**Picking one of the point defects in crystals that contain tin by its maximum gap near the Fermi level**

Out of 13 point defects in crystals that contain tin, we wanted the one whose maximum gap near the Fermi level is 1.353 eV, give or take 0.090 eV. Each candidate was calculated in turn with r2SCAN, using the unnamed code.

Here is the distance to the site's neighbours of each candidate, taken from earlier calculations:

```
candidate    crystal structure                                           defect  mean distance to neighbours (Å)
Cu2ZnSnSe4               I-42m                       Ti-doped, cell of 40 atoms                           2.4328
SnC                     P6_3mc  25% V, +0.8% biaxial strain in the (0001) plane                           2.0671
Ge2SnO6                   C2/c                       Sb-doped, cell of 36 atoms                           2.1129
Sr2SnO4                   Cmce                       Ge-doped, cell of 28 atoms                           1.9238
SnPb3O6                    R-3                                         8.33% In                           2.1837
ZnAg2SnS4                I-42m                       Te-doped, cell of 32 atoms                           2.7372
BaSnO3        cubic perovskite                                          8.33% S                           2.3696
Sn2Pb4Te5Se               P3m1                       Ag-doped, cell of 36 atoms                           3.1194
Cd3Cu2Sn3O8                 C2                       Ag-doped, cell of 32 atoms                           2.8245
ZnSnAs2                  I-42d                       Ga-doped, cell of 32 atoms                           2.4738
SnS2                     Fd-3m                       Mo-doped, cell of 48 atoms                           2.4695
MgCdSn2O6                   R3                       Ta-doped, cell of 40 atoms                           2.0119
Cu2ZnSnS4                  I-4                       Ta-doped, cell of 32 atoms                           2.3499
```

For point defects in crystals that contain tin, earlier results suggest a trend: the distance to the site's neighbours and the maximum gap near the Fermi level tend to move in opposite directions, so those with a larger distance to the site's neighbours mostly have a smaller maximum gap near the Fermi level. This guides which one to pick.

I started with Ag-doped Cd3Cu2Sn3O8, which gives 0.436 eV. The value is too low. Going to a smaller distance to the site's neighbours leads to Ga-doped ZnSnAs2 at 2.4738 Å, which gives 0.418 eV. This time the rule of thumb failed: Ga-doped ZnSnAs2 ended up further from the target. Clearly there is more to it than the distance to the site's neighbours, but the search continues. Since the value falls short, the next candidate is Sb-doped Ge2SnO6, whose distance to the site's neighbours of 2.1129 Å is smaller. The result is 2.310 eV. From a linear estimate based on the last two results, a distance to the site's neighbours of about 2.2954 Å is needed. Among the remaining crystals Ta-doped Cu2ZnSnS4, at 2.3499 Å, is nearest to that. It gives 0.733 eV. A straight line through the last two results puts the target at a distance to the site's neighbours of about 2.2567 Å. Of the crystals left, SnPb3O6 with 8.33% In comes nearest (2.1837 Å), and it gives 1.315 eV. This crystal is the answer, since its result is within the tolerance of the target.